Our task is to find the biaxial strain in the (010) plane at which PbCl2 (Pnma) has a mean nearest-neighbour distance of 2.8416 Å, within 0.0008 Å. Calculations with PBEsol, run in VASP 6.6.1, will answer it. Only the settings 0, +1.2, +2.4 and +3.6 % are open to calculation, and no values in between can be tried.

Starting at 0 %, we find 2.8488 Å. Starting at an end of the range gave a value that was too high. That leaves a single direction to search in, and the next choice is +1.2 %. It yields 2.8468 Å. The last two points, joined by a straight line, reach the target at about +4.3 %. At +3.6 %, the nearest setting, the result is 2.8326 Å. Drawing a straight line through the last two results, we expect the target at roughly +2.1 %. We run at +2.4 %, the closest available setting, and obtain 2.8415 Å. The search is finished, since this value is close enough to 2.8416 Å. It took four runs.

The following table summarizes each run described so far, keeping the order in which they were made.

```json
[
  {"strain (%)": 0, "mean nearest-neighbour distance (Å)": 2.8488},
  {"strain (%)": 1.2, "mean nearest-neighbour distance (Å)": 2.8468},
  {"strain (%)": 3.6, "mean nearest-neighbour distance (Å)": 2.8326},
  {"strain (%)": 2.4, "mean nearest-neighbour distance (Å)": 2.8415}
]
```